We searched for the biaxial strain in the (001) plane that brought the minimum direct gap of GaN (zinc blende) to 1.78 eV, within 0.01 eV, using PBE calculations performed with FLEUR. All crystal structures had been relaxed with PBEsol before these calculations. The grid of settings comprised 0, +0.8, +1.6 and +2.4 % only.

Starting at +1.6 %, we obtained 1.59 eV.

The result fell short of the target. With only one point available, the direction of change was unknown, and a further run at 0 % gave 1.78 eV. With this result inside the tolerance, the search ended.